## Searching crystals that contain molybdenum for a wanted formation energy

Here is how I searched 10 crystals that contain molybdenum for a formation energy of −0.44 eV/atom, within 0.10 eV/atom. The runs used PBEsol in GPAW, one candidate at a time. These are the mean nearest-neighbour distances from earlier calculations, one per candidate.

| candidate | structure | mean nearest-neighbour distance (Å) |
|---|---|---|
| PtMo6Si | Pm-3 | 2.487 |
| NbMo | CsCl type | 2.764 |
| ZrMoC2 | P4/mmm | 2.227 |
| Ti2WMoSe2S2 | P3m1 | 2.458 |
| BaCaWMoO8 | I-4 | 1.910 |
| MoP2 | Pa-3 | 2.311 |
| Al2PtMo | P4/mmm | 2.669 |
| Li7Mo | Fm-3m | 2.939 |
| MoN | zinc blende | 1.991 |
| Ba2WMoO6 | Fm-3m | 2.162 |

Among crystals that contain molybdenum, a larger mean nearest-neighbour distance mostly goes with a higher formation energy. That guides the choice here.

I started with MoP2, which gave 0.21 eV/atom. Too high. Next was Ba2WMoO6, with a smaller mean nearest-neighbour distance of 2.162 Å. The result was −2.49 eV/atom. From the last two results, a linear estimate suggests a mean nearest-neighbour distance of about 2.275 Å. So I ran ZrMoC2, whose mean nearest-neighbour distance of 2.227 Å is closest. That gave −0.41 eV/atom. This one fits, so I stopped here.